For CaTiO3 (cubic perovskite) we set out to find the pressure at which its lattice parameter a reaches 3.790 Å, within 0.005 Å, by calculation with r2SCAN in VASP 6.6.1. The set of settings we were able to run comprises 0, 4, 8, 12 and 16 GPa and nothing else.

Our starting point was 0 GPa, where the calculation gave 3.858 Å. The value obtained so far was too high, and since pressure usually shortens the lattice parameters, the search moved to 8 GPa, which gave 3.810 Å. A linear estimate from the latest two points places the target at roughly 11.3 GPa, and the run at the nearest setting, 12 GPa, returned 3.788 Å. Since this is within the tolerance, the search was complete.